The volume per atom of AlInSbAs (Pmm2) as a function of biaxial strain in the (100) plane

Calculations with PBE in CP2K were used to determine the biaxial strain in the (100) plane for which AlInSbAs (Pmm2) reaches a volume per atom of 30.20 Å³, within 0.05 Å³. The available runs are restricted to -0.75, 0, +0.75 and +1.5 %, and intermediate settings were not computed.

A first calculation at 0 % yields 29.87 Å³.

Given that stretching a crystal usually gives it more volume, a value that is too low points toward +1.5 %, and the run there gave 30.51 Å³.

By a linear estimate from the last two results the target lies near +0.77 %, so the next run was at +0.75 %, the closest available, giving 30.18 Å³.

This lies within the tolerance around the target of 30.20 Å³, so the search ends after three runs.